Of 11 crystals that contain tantalum, which reaches a transverse speed of sound of 3.4 km/s (tolerance 0.1 km/s)? Each candidate is calculated in turn with PBEsol in the unnamed plane-wave code.

Mean nearest-neighbour distance of each candidate, from earlier calculations:

| candidate | structure | mean nearest-neighbour distance (Å) |
|---|---|---|
| HfTi2TaN4 | Pmm2 | 2.146 |
| Ta6AlNi | Pm-3 | 2.602 |
| TiTaGe2 | Amm2 | 2.698 |
| LuTaO4 | Cmc2_1 | 1.989 |
| TaAl5Rh4 | P4/mmm | 2.592 |
| TiTaB2 | P4/mmm | 2.261 |
| TaCo2Ir | P4/mmm | 2.612 |
| Ta2NbN3 | P-6m2 | 2.213 |
| TaMoN2 | Imm2 | 2.170 |
| TaAl3Ru2 | P4mm | 2.573 |
| TaV2 | cubic Laves | 2.636 |

Guide for the search: in crystals that contain tantalum, earlier results pair a larger mean nearest-neighbour distance mostly with a lower transverse speed of sound.

First candidate: TaCo2Ir, with a transverse speed of sound of 3.2 km/s.

Since the value is below the target, TaAl3Ru2 follows, with its smaller mean nearest-neighbour distance of 2.573 Å. It gives 3.5 km/s.

This crystal is the one sought. Search complete.